At what biaxial strain in the (001) plane does CuAg11Sn4 (Pmm2) reach an in-plane stress of −2.863 GPa, within 0.300 GPa? Calculations with PBE in VASP 6.6.1 can answer that, as follows. Of all the settings one might want, only -2.4, -1.2, +1.2 and +2.4 % can actually be computed.

Starting at +1.2 %, the calculation gives 1.171 GPa.

Here it helps to recall that more stretching needs more tensile stress. The value is currently too high, so the next run uses −1.2 % and gives −1.448 GPa.

The linear estimate from the last two runs is about −2.5 %. The nearest setting I can use is −2.4 %, and it gives −2.859 GPa.

This result is close enough to −2.863 GPa, and the search ends after three runs.